Which share of As replaced by P gives K5AuAs2 (P6_3/mmc) a formation energy of -0.3998 eV/atom, within 0.0020 eV/atom? Each run is a PET-OMAD-S calculation in UPET 0.3.1. Calculations can be done at 0, 25, 50, 75 and 100 % only.

Starting at 25 %, the result is -0.4098 eV/atom. Too low. One run does not show which way to go, so a second run is made at 0 %: -0.4212 eV/atom. Drawing a straight line through the last two results gives about 47 %. 50 % is the nearest setting and yields -0.3989 eV/atom. This meets the target within the tolerance, and no further runs are needed.